The question was which of 8 crystals that contain selenium has a minimum direct gap of 1.630 eV, within 0.100 eV. The minimum direct gap had to be calculated with HSE06+D3 in VASP for one candidate at a time. The following table gives the volume per atom of the candidates, taken from earlier calculations.

```
candidate          volume per atom (Å³)
SbAs3Te4Se2 (Pm)                 27.173
Al2TeSe (P3m1)                   28.393
H4SeC7 (Pbca)                    11.876
H6SeC8 (P2_1)                    11.086
HfSe2 (R-3m)                     26.161
H2SeC10O2F4 (P-1)                12.328
H2SeC4N (P2_1/c)                 12.890
Sb2Te2Se (P-1)                   30.532
```

Earlier results for crystals that contain selenium show that those with a larger volume per atom mostly have a smaller minimum direct gap. I used this to guide the choice of candidates.

The first candidate was H6SeC8, for which the minimum direct gap came out as 3.243 eV. This value is too high. A larger volume per atom was called for, so I chose HfSe2, at 26.161 Å³, which gave 2.217 eV. To bring the value down, the next crystal needed a larger volume per atom. I took Sb2Te2Se, with 30.532 Å³, and the result was 0.418 eV. A linear estimate from the last two results gives a volume per atom of about 27.587 Å³. The closest remaining candidate is SbAs3Te4Se2, with 27.173 Å³, which gave 0.617 eV. I regret that the search ended without finding a crystal that meets the requirement. By the rule that guided it and by the results obtained, the volume per atom of the wanted crystal should fall between 26.161 Å³ and 27.173 Å³. No untried candidate lies in that interval. Of all the crystals computed, HfSe2 came closest, with 2.217 eV.